At which pressure does the minimum direct gap of Al4InSb5 (R3m) reach 0.879 eV, within 0.005 eV? We answer this with a series of PBEsol calculations in Quantum ESPRESSO. Runs were possible at 0, 1, 2 and 3 GPa and at no other settings, which limits the question to these points.

The search opens with a run at 0 GPa, which gives 0.808 eV. With the first run at a limit of the range and its value too low, the search could move in one direction only. It turned next to 1 GPa, and the result was 0.849 eV.

Following a linear estimate of about 1.7 GPa from the last two runs, we take the closest available setting, 2 GPa, which gives 0.878 eV. The result falls within the tolerance, which ends the search after three runs.